For HfO2 (P2_1/c), the goal is a density of 10.113 g/cm³ within 0.010 g/cm³, and the biaxial strain in the (100) plane that gives it is sought through MACE-MPA-0 calculations in MACE 0.3.16. Only the settings -1.5, -1, -0.5 and 0 % were available for the runs.

The search begins at -1 %, with a result of 10.042 g/cm³. With the value too low, the choice of the next setting follows from the fact that stretching a crystal usually lowers its density. It is -1.5 %, with a result of 10.108 g/cm³. With this value inside the tolerance, the search stops after two runs.